It is to be determined at which strain along [100] under uniaxial stress the volume per atom of Mn3CuAu2Sn2 (Amm2) is 17.12 Å³, with a tolerance of 0.01 Å³. PBE calculations in VASP are used for this. Only the settings -1, 0, +1 and +2 % are available for the runs.

A first run was made at 0 %, giving 16.97 Å³. The result so far is too low. Given that stretching a crystal usually gives it more volume, the appropriate next setting is +2 %, and the value obtained with it is 17.12 Å³. This agrees with the target of 17.12 Å³ within the tolerance. The search is therefore completed, after two runs.